For GeSiC2 (P3m1), the pressure is sought at which the mean nearest-neighbour distance comes to 1.9060 Å (within 0.0010 Å). Calculations with HSE06 in VASP 6.6.1 were used for this. Apart from 0, 2, 4 and 8 GPa, no settings are accessible to the runs.

The initial run was done at 0 GPa and yields 1.9120 Å.

The value so far is too high. Since pressure usually brings the atoms closer together, the next run uses 2 GPa, which gives 1.9062 Å.

This falls within the tolerance, so the search is complete after two runs.